A wanted band gap for HfTiS6 (single layer): finding the right biaxial strain in its plane

At which biaxial strain in its plane does the band gap of HfTiS6 (single layer) come to 0.359 eV, within 0.020 eV? This is found out here by a series of calculations with PBEsol, carried out in VASP. It should be kept in mind that runs are possible at -2, -1, 0, +1 and +2 % and at no other settings.

At +2 %, the first run gives 0.591 eV. A value that is too high was found at the first setting, which lies at the edge of the available range. All remaining candidates are on one side of it. +1 % is therefore chosen, and the result is 0.561 eV. The value has moved towards the target, but not far enough. So the setting is moved further in the same direction, to 0 %, where 0.483 eV is obtained.

A linear estimate from the last two runs puts the target at about -1.6 %. Since the nearest setting that can be used is -2 %, the next run is made there. It gives 0.212 eV. The next setting is found with a straight line through the last two runs, which meets the target at about -0.9 %. At -1 %, the nearest setting available, a value of 0.352 eV is obtained. This is within the tolerance, so the search is complete.